Selection among films that contain tin by ionisation energy

The question is which of 8 films that contain tin has an ionisation energy of 7.4 eV, within 0.1 eV. The ionisation energy is calculated for one candidate at a time with LDA in VASP. All calculations use structures relaxed beforehand with r2SCAN. For each candidate, the table below gives the band gap obtained in previous calculations.

| candidate | crystal structure | film | band gap (eV) |
|---|---|---|---|
| GeSn(10-10) | wurtzite | 7.5 Å, H-capped | 0.70 |
| Rb2SnBr6(111) | Fm-3m | 18.4 Å | 1.25 |
| CdSnAs2(11-20) | R-3m | 4.0 Å | 1.17 |
| ZnSn2O3(100) | C2/m | 8.9 Å | 1.90 |
| Sr2TiSnO6(100) | I4/m | 11.2 Å | 2.67 |
| GeSnN2(010) | Ima2 | 11.5 Å | 0.64 |
| HfSnO4(100) | Cmmm | 16.9 Å | 1.35 |
| Si3Sn(100) | P2/m | 17.1 Å, H-capped | 0.28 |

Earlier results for films that contain tin show that those with a larger band gap mostly have a higher ionisation energy. This guides the choice of the next candidate. For HfSnO4(100), the first candidate, the calculation gives 7.7 eV. The result exceeds the target. The next candidate is therefore CdSnAs2(11-20), whose band gap is smaller at 1.17 eV. Its result is 5.4 eV. A linear estimate from the last two results puts the target near a band gap of 1.33 eV. The closest remaining candidate is Rb2SnBr6(111), with 1.25 eV, which yields 6.5 eV. The search ends without a match. Judging by the results so far and by the rule that guided the search, the wanted crystal should have a band gap between 1.25 eV and 1.35 eV, yet none of the untried candidates falls in that interval. The closest result was that of HfSnO4(100), at 7.7 eV.